To find out at which biaxial strain in the (0001) plane the volume per atom of Zn3Cd5Se7S (R3m) equals 24.14 Å³ to within 0.06 Å³, a series of Stillinger-Weber calculations was run in LAMMPS. Only the settings -3.6, -2.4, -1.2 and 0 % were available for the runs.

The first run, at 0 %, gives 25.35 Å³.

Physics gives a clear hint here: stretching a crystal usually gives it more volume. With the value too high, the next setting to try was -2.4 %, and it produced 24.54 Å³.

A linear estimate from the last two runs puts the target near -3.6 %, so I chose the nearest available setting, -3.6 %, where the result is 24.13 Å³.

As this falls within the allowed deviation from 24.14 Å³, the search stopped here, having taken three runs in total.